## Control of the lattice parameter b of AlGa2InSb2As2 (Cm) by the pressure

Calculations with PBE in the unnamed code locate the pressure at which the lattice parameter b of AlGa2InSb2As2 (Cm) comes to 4.297 Å, accepting a deviation of 0.003 Å. We compute this quantity only at 0, 0.5, 1 and 2 GPa.

A first calculation at 0 GPa gives 4.314 Å. So far the value is too high. The known trend that pressure usually shortens the lattice parameters points toward 0.5 GPa, and the run there produces 4.299 Å. The result meets the tolerance, and no further runs are needed.